Suppose a volume per atom of 15.108 Å³ is required, within 0.400 Å³. Which of 12 crystals of space group C2 that contain germanium provides it? We calculate candidates one at a time, using VASP 6.6.1 with r2SCAN. For every candidate, the mean atomic mass is known in advance:

| candidate | mean atomic mass (u) |
|---|---|
| Zn4Si3GeAs8 | 64 |
| ZrTi2NbSi6Ge2 | 49 |
| Ti4Si7Ge | 38 |
| TiMoSi2Ge2 | 58 |
| HfWSi2Ge2 | 94 |
| CdGe2SnO7 | 44 |
| Ti2WSi3Ge3 | 65 |
| ZrHfTi2Si6Ge2 | 57 |
| HfTiSi2Ge2 | 71 |
| Si8GeSn3 | 54 |
| Mg2Ge2Sb3As | 79 |
| Zn2Ge2As3P | 66 |

Earlier results for crystals of space group C2 that contain germanium show that those with a higher mean atomic mass mostly have a larger volume per atom. This guides the choice of the next candidate.

For Zn4Si3GeAs8, the first candidate, the result is 21.878 Å³. To bring the result down, the search picks a crystal with a lower mean atomic mass: CdGe2SnO7 (44 u). It gives 12.960 Å³. By a straight line through the two latest results, the target lies near a mean atomic mass of 49 u. Trying ZrTi2NbSi6Ge2 (49 u) gives 15.221 Å³. Here we have found the crystal in question, and no further run is needed.